### Al4C3 (R-3m): density against biaxial strain in the (0001) plane

Question: at which biaxial strain in the (0001) plane does the density of Al4C3 (R-3m) reach 3.015 g/cm³, within 0.010 g/cm³? We answer this with LDA calculations in CP2K. Runs are only possible at -1.5, 0, +1.5 and +3 %.

We start at −1.5 %. The result is 3.171 g/cm³. So far the result is too high. From physics, stretching a crystal usually lowers its density. The next setting is chosen on the side this points to. 0 % gives 3.089 g/cm³. Drawing a straight line through the last two results gives about +1.4 %. The next run is at +1.5 %, the nearest option. The result is 3.011 g/cm³. This value is close enough to the target of 3.015 g/cm³. The search took three runs.